Which of 8 single layers that contain selenium has an electron affinity of 5.4 eV, within 0.1 eV? Candidates are calculated one at a time with LDA in SIESTA.

Earlier calculations provide the band gap for every candidate. The following table collects these values.

```
candidate      band gap (eV)
ZrHfSe4                0.354
PbSe                   1.222
PtSeS                  1.380
BiSbTeSe2              0.872
InSe                   1.741
Ti2Tl2AsPSe10          0.816
Y2Se3                  1.991
Al4Te2SeS              1.623
```

Earlier results are available for single layers that contain selenium. They show that the electron affinity mostly falls as the band gap rises, so a larger band gap points to a smaller electron affinity. This guides the selection.

The search starts with PbSe, which gives 3.4 eV. The result is below the target. A smaller band gap is chosen next: ZrHfSe4, with 0.354 eV, which gives 5.3 eV. This value is within the tolerance. The search ends with this crystal, after two runs.